The search covers 17 crystals of space group P3m1 that contain nitrogen and stops at one whose density of states near the Fermi level is 0.51 states/eV per atom, within 0.01 states/eV per atom. Calculations use r2SCAN in VASP, one candidate per run.

Earlier calculations provide the volume per atom for the candidates as follows.

```
candidate  volume per atom (Å³)
AlB3Sb2N2                 13.42
NbVCN                      9.86
TaMoCN                    10.72
Ta2WMoN4                  10.46
Zr2NbCN2                  11.96
HfTaWN3                   10.76
ZrTaWN3                   10.92
TaMo2CN2                  10.48
ZrMoCN                    11.71
AlIn3Sb3N                 28.52
ZrCr2MoN4                 10.19
Al2InAsN2                 15.84
ZrTi2CN2                  10.66
HfWCN                     11.18
BAsPN                     14.44
HfW2CN2                   10.79
Ta3NbN4                   13.03
```

Among crystals of space group P3m1 that contain nitrogen, a larger volume per atom mostly goes with a lower density of states near the Fermi level, according to earlier results. This guides the choice of candidates. First calculated is Zr2NbCN2. Its density of states near the Fermi level comes out as 0.32 states/eV per atom. The result lies below the target. Next is NbVCN, whose volume per atom of 9.86 Å³ is smaller, and the calculation gives 0.51 states/eV per atom. That is within the tolerance, which ends the search with this crystal.